We search 13 crystals of four elements for a formation energy of −0.83 eV/atom, within 0.08 eV/atom. Each candidate needs its own calculation. These use PBEsol in VASP.

The mean atomic mass is already known for each candidate. The table lists it.

| candidate | structure | mean atomic mass (u) |
|---|---|---|
| MgZn4In3Pt4 | Pmm2 | 117.55 |
| NaLaMn2O6 | P4/mmm | 36.78 |
| Ti5NiPb2B | Amm2 | 80.36 |
| InBiOF5 | C2/m | 54.35 |
| ScPb2BiO6 | Fm-3m | 76.43 |
| ZrSiPb2O6 | P4mm | 62.97 |
| Be2GeSnBi4 | I-4 | 130.66 |
| LiTa2SbN4 | I-4m2 | 68.33 |
| KAlC2O6 | R-3 | 18.61 |
| K2CuSbCl6 | Fm-3m | 47.62 |
| Sc2Ag2TeSe3 | Fmm2 | 83.77 |
| ScNiPtSi2 | I4mm | 70.98 |
| Ca4AsPO | I4mm | 40.32 |

Among crystals of four elements, a higher mean atomic mass mostly goes with a higher formation energy. This is known from earlier results. It guides the choice of candidates.

We start with Ca4AsPO. The result is −1.75 eV/atom.

Too low. We move to a higher mean atomic mass and choose ScPb2BiO6 (76.43 u). The result is −1.66 eV/atom.

We are below the target. Next is MgZn4In3Pt4, with a higher mean atomic mass of 117.55 u. Its result is −0.44 eV/atom.

We are above the target. Next is Sc2Ag2TeSe3, with a lower mean atomic mass of 83.77 u. Its result is −0.83 eV/atom.

This is the crystal we were looking for. The search stops here.